The task was to determine at which biaxial strain in the (010) plane WMo3Te2S6 (Imm2) has a strain normal to the plane of 0.6 % to within 0.1 %. I answered it with r2SCAN+D3(BJ) runs in VASP. My runs are restricted to a fixed set of settings, namely -3, -1.5, +1.5 and +3 %.

I started at +1.5 % and obtained −0.6 %.

So far the result is too low. It is known that a crystal that is stretched in a plane usually gets thinner across it. On that basis I continued with −1.5 %, which gave 0.6 %.

The result lies within the tolerance of the target, so no further runs are needed.